# A screen of crystals that contain oxygen for a chosen band gap

Which of 15 crystals that contain oxygen has a band gap of 5.827 eV, within 0.200 eV? The band gap is calculated for one candidate at a time with G0W0@PBE in VASP 6.6.1. Before these calculations, the structures had been relaxed with a different method, PBE. For all candidates, the mean atomic mass is available before the search begins. The values are as follows.

| candidate | mean atomic mass (u) |
|---|---|
| LiTaNbAgO6 (C2) | 48 |
| MgCO3 (R-3c) | 17 |
| AlGaO3 (C2/m) | 29 |
| VGaO4 (Cmmm) | 31 |
| TiO2 (P6_222) | 27 |
| Mg2TiSiO6 (R3) | 22 |
| LaAlO3 (Imma) | 43 |
| In2O3 (R-3c) | 56 |
| PbSbAsO6 (P312) | 56 |
| BaSrTi2O6 (Cm) | 42 |
| SiGeN2O (Cm) | 29 |
| BaTiSnPbO6 (F-43m) | 61 |
| ZrTiSn2O6 (Amm2) | 47 |
| HfSnO4 (P-42_1m) | 60 |
| Mg3ZnO4 (Pmmm) | 25 |

Previous results for crystals that contain oxygen point to a common trend, in which candidates with a higher mean atomic mass mostly have a smaller band gap. This trend is used to pick the next candidate.

1. The search begins with Mg3ZnO4, which gives 4.970 eV.
2. The result is below the target. The search therefore moves to a crystal with a lower mean atomic mass, MgCO3 (17 u), which gives 8.262 eV.
3. By a straight line through the two latest results, the target lies near a mean atomic mass of 23 u. So next is Mg2TiSiO6, at 22 u: 5.702 eV.

This value matches 5.827 eV within the tolerance, so this crystal is the one that was looked for.